In this example we search 15 crystals that contain cobalt for a bulk modulus of 112.10 GPa, allowing 7.00 GPa, and we calculate the bulk modulus of one candidate at a time with LDA in the unnamed code.

From earlier calculations we already know the formation energy of each candidate, as listed in the following table.

```
candidate  structure  formation energy (eV/atom)
Sc2CoPb       P4/mmm                       −0.41
CaCoNiSi2      I-4m2                       −0.72
FeCo       CsCl type                        0.02
CoNiPt4       P4/mmm                       −0.06
Ti2CoCu       P2_1/m                       −0.19
Mn4Co3Pt      P4/mmm                        0.10
Al3Co         P4/mmm                       −0.31
CoPt7          Fm-3m                       −0.01
Mn2FeCo         Pmmm                        0.14
CoNiPt4       P4/nmm                       −0.07
TiCoNiSi6       I4mm                       −0.50
Sc2CoSn       P4/mmm                       −0.53
ZnCo6GeC2     P4/mmm                       −0.13
LaCo2Ge         R-3m                       −0.43
Mn4FeCo3      P4/mmm                        0.12
```

Among crystals that contain cobalt, a higher formation energy has mostly gone together with a higher bulk modulus in earlier results. We use this trend to decide which candidate to try next.

The search opens with Sc2CoPb, whose calculated bulk modulus is 87.09 GPa. Since the value is too low, the search turns to a higher formation energy, choosing Ti2CoCu (−0.19 eV/atom). It gives 151.75 GPa. By a linear estimate from the last two results, the target should lie at a formation energy of about −0.32 eV/atom. The candidate left that comes nearest is Al3Co, with −0.31 eV/atom, and its result is 115.44 GPa. Since this is within the tolerance of the target, this crystal is the one we were looking for.